The question is which of 14 crystals with the rock-salt structure has an elastic constant C11 of 204 GPa, within 20 GPa. The elastic constant C11 is calculated with optB86b-vdW in VASP 6.6.1, one candidate at a time.

Values of the mean nearest-neighbour distance, known from earlier calculations, are given for each candidate in the table below.

| candidate | mean nearest-neighbour distance (Å) |
|---|---|
| SnBi | 3.158 |
| TaC | 2.233 |
| HfGe | 2.709 |
| YBi | 3.140 |
| ScN | 2.246 |
| MgO | 2.111 |
| YAs | 2.895 |
| ZnO | 2.151 |
| ZrGe | 2.731 |
| VC | 2.071 |
| YSb | 3.080 |
| YP | 2.820 |
| AlN | 2.028 |
| YN | 2.439 |

For crystals with the rock-salt structure, earlier results link a larger mean nearest-neighbour distance with a lower elastic constant C11 in most cases, which indicates where to look next.

The first candidate is TaC, with an elastic constant C11 of 748 GPa.

The value is too high, which points to a larger mean nearest-neighbour distance. The next candidate, SnBi at 3.158 Å, gives 123 GPa.

Joining the last two points by a straight line gives about 3.038 Å as the mean nearest-neighbour distance for the target. Among those left, YSb at 3.080 Å is nearest, with a result of 159 GPa.

Following a straight line through the two latest results, the target lies at a mean nearest-neighbour distance near 2.983 Å, so YAs (2.895 Å), the nearest remaining candidate, is tried and gives 197 GPa.

This crystal meets the target of 204 GPa, so the search ends after four runs.